I want the biaxial strain in the (010) plane at which Pd2TeSe3 (P2_1) has a volume per atom of 22.183 Å³, to within 0.030 Å³. To find it, I run MACE-MPA-0 calculations in MACE 0.3.16. For the calculations, I am limited to 0, +0.8, +1.6 and +2.4 %.

The first run, at 0 %, gives 21.612 Å³. The result is too low. I know that stretching a crystal usually gives it more volume, so the next setting is +0.8 %. It gives 21.777 Å³.

A linear estimate from the last two runs puts the target at about +2.77 %. I use the nearest setting, +2.4 %, and obtain 22.175 Å³. This is within the tolerance, so the search ends here after three runs.

Here is the full list of runs, kept in the order I ran them.

| strain (%) | volume per atom (Å³) |
|---|---|
| 0 | 21.612 |
| 0.8 | 21.777 |
| 2.4 | 22.175 |